A formation energy of -0.5056 eV/atom, within 0.0500 eV/atom, is the target of this search among 11 crystals that contain titanium. For each candidate, the formation energy is obtained from a separate PBE calculation in CP2K.

Earlier calculations provide the mean nearest-neighbour distance for each candidate. These values are collected below.

| candidate | mean nearest-neighbour distance (Å) |
|---|---|
| Ti2TaNi2PdGe3 (Amm2) | 2.49 |
| Ti3Mo2N5 (Immm) | 2.11 |
| TiTaW2Si4 (Pmm2) | 2.58 |
| ZrHfTiCN2 (Amm2) | 2.22 |
| Ti2Ni2SiGe (Pmn2_1) | 2.42 |
| HfTiSi4 (P2/c) | 2.57 |
| TiGe2 (I4/mmm) | 2.78 |
| TiTaCuRu (F-43m) | 2.70 |
| TiRu2Mo (P4/mmm) | 2.65 |
| TiSn3O8 (P2) | 2.01 |
| TiNbCo9W (P4mm) | 2.52 |

Among crystals that contain titanium, earlier results show that the formation energy is mostly higher where the mean nearest-neighbour distance is larger. The candidates are chosen with this in mind.

1. As the first candidate, Ti3Mo2N5 is calculated, and its formation energy comes out as -1.1590 eV/atom.
2. A larger mean nearest-neighbour distance is sought in the next candidate because the last result lies below the target. This leads to Ti2Ni2SiGe, with 2.42 Å, which gives -0.7500 eV/atom.
3. A linear estimate from the last two results places the target near a mean nearest-neighbour distance of 2.61 Å. The closest remaining candidate is TiTaW2Si4, at 2.58 Å, which yields -0.1908 eV/atom.
4. Drawing a straight line through the last two points, the target should sit near a mean nearest-neighbour distance of 2.49 Å. Ti2TaNi2PdGe3 is nearest among those left, with 2.49 Å, and comes out at -0.5281 eV/atom.

This crystal is therefore accepted as the one looked for, and the search is concluded.